Finding the biaxial strain in the (001) plane that sets the volume per atom of Sr2ZrSnO6 (C2/m)

For Sr2ZrSnO6 (C2/m), the biaxial strain in the (001) plane is adjusted until the volume per atom comes to 14.292 Å³, within 0.030 Å³. The volume per atom is calculated with SevenNet-0 in SevenNet. Runs are available only at -0.75, 0, +0.75 and +1.5 %.

The first run, at -0.75 %, gives 13.959 Å³.

So far the result is too low. Because stretching a crystal usually gives it more volume, the search moved to +0.75 %. That run gave 14.212 Å³.

The last two runs, joined by a straight line, point to about +1.22 %. The next run is at +1.5 %, the nearest setting. It gives 14.341 Å³.

No available setting reaches 14.292 Å³ within the tolerance. The bracketing neighbours are +0.75 % and +1.5 %. The closest result is 14.341 Å³, from +1.5 %. A straight line through both results crosses the target at roughly +1.22 %.